The task is to find the share of Si replaced by Ge that gives TiSi2 (Fddd) a density of 4.2 g/cm³. The result may differ from the target by 0.1 g/cm³. Each run uses PET-MAD-S 1.6 in UPET. Calculations are available only at 0, 25, 50, 75 and 100 %.

The search starts at 75 %. The result is 6.2 g/cm³. The value so far is too high. The direction of change is not yet known. A run at 25 % is made to find it. It gives 4.9 g/cm³. The last step helped but did not go far enough. The next run, at 0 %, goes further. It gives 4.2 g/cm³. The result lies within the tolerance. The search took three runs in total.